# Tuning the minimum direct gap of Y2O3 (R-3c) by biaxial strain in the (0001) plane

The question here concerns Y2O3 (R-3c): for what biaxial strain in the (0001) plane is its minimum direct gap equal to 6.057 eV, within 0.030 eV? I address it with HSE06@PBE, as implemented in GPAW. The geometries come from an earlier relaxation with PBE. Calculations are available only at the following settings: -1.5, -0.75, 0, +0.75 and +1.5 %.

The first run, at 0 %, gives 6.202 eV. This is too high. Since one run does not tell me in which direction to move, I made a second run at +0.75 %, which gives 6.044 eV. The result falls within the tolerance, and two runs were enough to reach it.